## Finding the wanted minimum direct gap among crystals that contain lead

The task is to find, among 12 crystals that contain lead, one whose minimum direct gap is 4.0 eV, within 0.1 eV. I calculate candidates one by one with G0W0@PBEsol in VASP. These values use structures that I first relax with r2SCAN.

For each candidate, the mean atomic mass is already known. The table gives it.

```
candidate                   mean atomic mass (u)
MgPbS2 (P3m1)                              73.91
HfTiPb2O6 (P4/mmm)                         73.68
ZrTiPb2O6 (P4/mmm)                         64.95
Si9Pb (I-4)                                46.00
PbS (rock salt)                           119.63
ZrTiPb2O6 (Fm-3m)                          64.95
CsPbBr3 (cubic perovskite)                115.96
ZrAl2PbO6 (P4/mmm)                         44.84
PbTe (rock salt)                          167.40
PbSe (rock salt)                          143.09
Ca2Pb (antifluorite)                       95.79
HfTiPb2O6 (I4mm)                           73.68
```

Earlier results for crystals that contain lead show that those with a higher mean atomic mass mostly have a smaller minimum direct gap, and I use that to guide the choice.

For ZrTiPb2O6 (P4/mmm), the first candidate, the minimum direct gap comes out at 2.9 eV. The value is too low. Next is ZrAl2PbO6, with a lower mean atomic mass of 44.84 u, and it gives 4.0 eV. It falls within the tolerance, so this crystal is the one, found after two runs.